Problem: find one of 11 crystals that contain arsenic with a transverse speed of sound of 2.85 km/s, allowing 0.04 km/s. Calculations use PET-OMAD-S+D3(BJ) in UPET, one candidate at a time.

Known values of the mean atomic mass for the candidates are as follows.

```json
[
  {"candidate": "Al4SbAsP2", "structure": "Cm", "mean atomic mass (u)": 46},
  {"candidate": "Al6GaAs6P", "structure": "Imm2", "mean atomic mass (u)": 51},
  {"candidate": "GaAs", "structure": "zinc blende", "mean atomic mass (u)": 72},
  {"candidate": "Al5In3As4P4", "structure": "P1", "mean atomic mass (u)": 56},
  {"candidate": "Al5As2P3", "structure": "I-4m2", "mean atomic mass (u)": 38},
  {"candidate": "NaLi2As", "structure": "Heusler", "mean atomic mass (u)": 28},
  {"candidate": "GaIn2AsN2", "structure": "Imm2", "mean atomic mass (u)": 67},
  {"candidate": "In6Sb2As3P", "structure": "P31m", "mean atomic mass (u)": 99},
  {"candidate": "Al3Ga2InAs3P3", "structure": "Cm", "mean atomic mass (u)": 54},
  {"candidate": "Al5GaAs2P4", "structure": "Cm", "mean atomic mass (u)": 40},
  {"candidate": "Ga2AsP", "structure": "P-4m2", "mean atomic mass (u)": 61}
]
```

Earlier results for crystals that contain arsenic show that those with a higher mean atomic mass mostly have a lower transverse speed of sound. This guides the choice of the next candidate.

For Al3Ga2InAs3P3, the first candidate, the calculation gives 2.96 km/s. This result is too high. A crystal with a higher mean atomic mass is tried next. That is Ga2AsP, with a mean atomic mass of 61 u. It gives 2.84 km/s. The search therefore ends with this crystal.